# The elastic constant C12 of crystals that contain indium and a search for a chosen value

In this part I wanted to find out which of 11 crystals that contain indium has an elastic constant C12 of 18 GPa, within 4 GPa. I calculated the elastic constant C12 for one candidate at a time with r2SCAN in the unnamed plane-wave code. I started from earlier calculations of the mean nearest-neighbour distance, which I collected for all candidates in this table:

```
candidate  structure  mean nearest-neighbour distance (Å)
In2ICl        P4/mmm                               3.3653
Zr2InC      P6_3/mmc                               2.5224
InCuAg2        I-4m2                               2.8625
GaInS2        P4/mmm                               2.6968
In5BN6          P31m                               1.9119
GaInTe3          R32                               2.8548
InPd3         I4/mmm                               2.7908
InAlN2          R-3m                               2.1403
GaInN2          P3m1                               1.9942
In2AsP          R-3m                               2.7754
Al3InO6           R3                               1.8921
```

Among crystals that contain indium, a larger mean nearest-neighbour distance mostly goes with a lower elastic constant C12, according to earlier results. This helped me decide which candidate to try.

The search started with InAlN2, whose elastic constant C12 turned out to be 142 GPa.

The value was too high. I therefore picked In2ICl, with a larger mean nearest-neighbour distance of 3.3653 Å, and got 20 GPa.

I took this crystal as the answer, having made two runs.